The aim is to find which of 9 films that contain gallium has an ionisation energy of 6.9 eV, within 0.1 eV. The ionisation energy is calculated for one candidate at a time with HSE06@PBE in GPAW 26.7.0. Before these calculations, the structures were relaxed with a different method, PBE. Values of band gap from earlier calculations are collected for all candidates in the following table.

| candidate | crystal structure | film | band gap (eV) |
|---|---|---|---|
| GaAlAs2(11-20) | R3m | 8.1 Å | 1.741 |
| Ga2Te3(010) | Cc | 12.9 Å | 1.184 |
| Al3GaAs3P(010) | Cm | 6.0 Å | 0.996 |
| AlGa2InP4(010) | Cm | 9.9 Å | 2.193 |
| Ga5Sb3As2(110) | – | 11 Å, As at the surface | 0.837 |
| GaN(110) | zinc blende | 9.7 Å | 2.616 |
| LiGaS2(110) | I-42d | 6.0 Å | 3.777 |
| Ga3InN4(010) | Cm | 8.3 Å | 2.102 |
| AlGa2P3(010) | Imm2 | 11.7 Å | 1.873 |

The next candidate was chosen using a trend from earlier results for films that contain gallium: a larger band gap mostly goes with a higher ionisation energy.

GaAlAs2(11-20) is calculated first, with a result of 5.5 eV. Since the value is too low, the next candidate is LiGaS2(110), with a larger band gap of 3.777 eV. Its result is 6.9 eV. This crystal is therefore the one the search was looking for.